## Biaxial strain in the (10-10) plane and the mean nearest-neighbour distance of AlN (wurtzite)

We seek the biaxial strain in the (10-10) plane at which AlN (wurtzite) has a mean nearest-neighbour distance of 1.889 Å, within 0.001 Å. The answer comes from PBE+D4 calculations in VASP. We can compute results at -0.5, 0, +0.5 and +1 %, and at no other setting.

A first run at 0 % gives 1.887 Å. The current result is too low. Because stretching a crystal usually moves its atoms apart, the search turned to +0.5 %, which gave 1.889 Å. This is close enough to the target of 1.889 Å. The search stops here.